# Which of the crystals that contain germanium has the wanted minimum direct gap

The question is which of 10 crystals that contain germanium has a minimum direct gap of 4.200 eV, within 0.020 eV. We calculate the minimum direct gap with rev-vdW-DF2 in Quantum ESPRESSO 7.5, one candidate at a time.

We can start from what earlier calculations tell us, namely the formation energy of each candidate:

| candidate | formation energy (eV/atom) |
|---|---|
| GeF2 (fluorite) | -2.00 |
| Ge2Sb4Te7Se (Cm) | -0.12 |
| MgGe2SnS5 (P3m1) | -0.57 |
| Ge4SeS3 (Imm2) | -0.33 |
| Ge4TeSe3 (P4mm) | -0.20 |
| Ge4Se3S (P2_1) | -0.27 |
| LaGe2SbTe5 (P3m1) | -0.47 |
| Ge8Te2Se5S (Pm) | -0.21 |
| Sc2Ge2Se2S3 (P3m1) | -1.17 |
| GeBi4Te6S (P-3m1) | -0.25 |

We can lean on what is known for crystals that contain germanium. There, those with a higher formation energy have mostly shown a smaller minimum direct gap, and this guides the choice.

First we calculate Ge4TeSe3. The result is 0.547 eV.

Since that's too low, we look for a lower formation energy. For GeF2 the formation energy is -2.00 eV/atom, and the result is 4.189 eV.

That meets the target of 4.200 eV within the tolerance, so this crystal is the answer. The search took two runs.